Selection from crystals of space group I-4 on the basis of bulk modulus

We require a crystal, from 12 crystals of space group I-4, whose bulk modulus is 45 GPa (tolerance 2 GPa). Each candidate is calculated in turn with UPET at the PET-OMat-S level.

Values of mean nearest-neighbour distance from earlier calculations are available for all candidates and are given here.

| candidate | mean nearest-neighbour distance (Å) |
|---|---|
| BaCaWMoO8 | 1.942 |
| ZnInCdCuS4 | 2.387 |
| CuAgHgSiTe4 | 2.647 |
| Na2AlGaS4 | 2.406 |
| Ga2HgSe4 | 2.495 |
| LiZnPO4 | 1.685 |
| Si9Pb | 2.396 |
| CoAg2SiTe4 | 2.627 |
| Zr5SiN8 | 1.939 |
| AlInAg2Te4 | 2.724 |
| MgZnCd2Se4 | 2.556 |
| AlCuSiSe4 | 2.357 |

The selection draws on earlier results for crystals of space group I-4, in which a larger mean nearest-neighbour distance has mostly been accompanied by a lower bulk modulus.

The first candidate is AlInAg2Te4, with a bulk modulus of 39 GPa. The value falls short of the target. We therefore moved to CoAg2SiTe4, whose mean nearest-neighbour distance is smaller at 2.627 Å, and obtained 45 GPa. The result lies within tolerance of the target of 45 GPa, so the search closes with this crystal.